The question is which of 12 films that contain selenium has an electron affinity of 3.2 eV, within 0.1 eV. We calculate the electron affinity with PBEsol in Quantum ESPRESSO, one candidate at a time. Below are the values of band gap for all candidates, as obtained in earlier calculations.

| candidate | crystal structure | film | band gap (eV) |
|---|---|---|---|
| MgHgTeSe(11-20) | R3m | 11.1 Å | 0.98 |
| ZrHfSe4(100) | I-4m2 | 5.3 Å | 0.79 |
| Hg2SeS(010) | Cm | 8.5 Å | 0.87 |
| MgCd3Se2S2(010) | Cm | 8.4 Å | 1.81 |
| MgZnSe2(11-20) | P3m1 | 6.1 Å | 2.49 |
| InCuSe2(11-20) | R3m | 8.2 Å | 0.32 |
| GaTlSe2(100) | I4/mcm | 15.9 Å | 0.54 |
| Mn2SeS(11-20) | P3m1 | 4.0 Å | 0.27 |
| MgZn2Te2Se(100) | Imm2 | 6.4 Å | 1.70 |
| Be3HgSe2S2(11-20) | R3m | 9.1 Å | 1.36 |
| Si5Se2O8(001) | – | 9 Å, Se at the surface | 2.38 |
| Zn4SeS3(010) | Cm | 3.8 Å | 3.04 |

We let earlier results guide the search. For films that contain selenium, those with a larger band gap have mostly shown a smaller electron affinity.

1. The first candidate is Be3HgSe2S2(11-20), and its electron affinity comes out as 3.9 eV.
2. Since the value is too high, we picked MgZnSe2(11-20), which has a larger band gap of 2.49 eV. The result is 3.5 eV.
3. The target lies lower, so we went to a crystal with a larger band gap: Zn4SeS3(010), at 3.04 eV, which gives 3.2 eV.

This is within the tolerance, so this crystal is the one sought.